This search looks for the biaxial strain in the (001) plane that brings the in-plane stress of TiWSi4 (F222) to −3.40 GPa within 0.50 GPa. All runs use PBE in CP2K 2026.2. Only the settings -1.6, -0.8, +0.8 and +1.6 % were available for the runs.

The search begins at +0.8 %, with a result of 2.23 GPa. It is known that more stretching needs more tensile stress. With the current value too high, this points to −1.6 %, and the result there is −5.02 GPa.

From a linear estimate through the last two runs, the target lies near −1.06 %, so the next run is at −0.8 %, the closest setting available. It gives −2.41 GPa. Between −1.6 % and −0.8 %, two neighbouring settings, the result passes through −3.40 GPa, but neither one lies within the tolerance. The nearest result is −2.41 GPa for −0.8 %. A straight line between them would reach the target at roughly −1.10 %.

In the table below, the runs described so far are listed in the order in which they were carried out.

```
strain (%)  in-plane stress (GPa)
0.8                          2.23
−1.6                        −5.02
−0.8                        −2.41
```